Which of 11 crystals of three elements has a density of 5.3 g/cm³, within 0.2 g/cm³? The density is calculated with PBEsol in VASP, one candidate at a time. The mean atomic mass, already known, is listed for each candidate:

| candidate | structure | mean atomic mass (u) |
|---|---|---|
| TaNb2N3 | Cmmm | 68.13 |
| Au2GeSe3 | Imm2 | 117.25 |
| NiAsO3 | R3m | 36.32 |
| Mg2N2O7 | C2/m | 17.15 |
| Mn2Ni9Pt | Cmmm | 69.43 |
| In6AsP5 | P-4m2 | 76.56 |
| ZrHfSe4 | Cmmm | 97.60 |
| Sc2CuAg | P4mm | 65.33 |
| CaAuAs | half-Heusler | 103.99 |
| HfRuTe | half-Heusler | 135.72 |
| Al3Ga2Sb5 | C2 | 82.92 |

For crystals of three elements, earlier results link a higher mean atomic mass mostly to a higher density. The next candidate is picked accordingly.

The first candidate is Sc2CuAg, with a density of 5.9 g/cm³.

To come down, the search turns to a lower mean atomic mass: NiAsO3 (mean atomic mass 36.32 u) yields 5.4 g/cm³.

This matches 5.3 g/cm³ within the tolerance, so this crystal is the one looked for.